### Finding the biaxial strain in the (100) plane at which HfSeS (P2/m) reaches a chosen maximum zone-centre phonon frequency without LO shift

For HfSeS (P2/m), the question is what biaxial strain in the (100) plane gives a maximum zone-centre phonon frequency without LO shift of 306.09 cm⁻¹, within 1.00 cm⁻¹. Runs at different settings were calculated in GPAW with PBE+D3(BJ). No settings other than -3, -1.5, 0, +1.5 and +3 % can be used in the calculations.

Starting at 0 %, the calculated value is 312.65 cm⁻¹. So far the value is too high, and one run cannot tell which way to go. The second run, at −3 %, gives 324.91 cm⁻¹. A straight line through the last two runs reaches the target at about +1.6 %. The nearest setting available is +1.5 %, which gives 306.78 cm⁻¹. Since this lies within the tolerance, no further runs are needed.